**Steering ZrC (rock salt) towards a target density through the pressure**

At what pressure does the density of ZrC (rock salt) reach 6.578 g/cm³, to within 0.020 g/cm³? Calculations with PBE in Quantum ESPRESSO 7.5 answer the question. The choice is limited, as the calculations can be carried out only at 0, 4, 8, 12 and 16 GPa.

We begin at 8 GPa, which yields 6.797 g/cm³. At this point the value is too high. It is well established that pressure raises the density, so 4 GPa is the sensible next step. It gives 6.688 g/cm³.

A straight line through the last two runs reaches the target at about 0.0 GPa. The nearest available setting is 0 GPa, which gives 6.573 g/cm³. That is within the tolerance, so the search stops here.